The question is which pressure brings the mean nearest-neighbour distance of NbN (WC type) to 2.2309 Å, within 0.0005 Å. Calculations with PBE in SIESTA answer it. The set of possible settings is limited to 0, 1.5, 3 and 4.5 GPa.

First setting: 0 GPa. Result: 2.2378 Å. The value so far is too high. It is known that pressure usually brings the atoms closer together. This points to 3 GPa. The run there gave 2.2311 Å. This meets the target of 2.2309 Å within the tolerance. The search stops after two runs.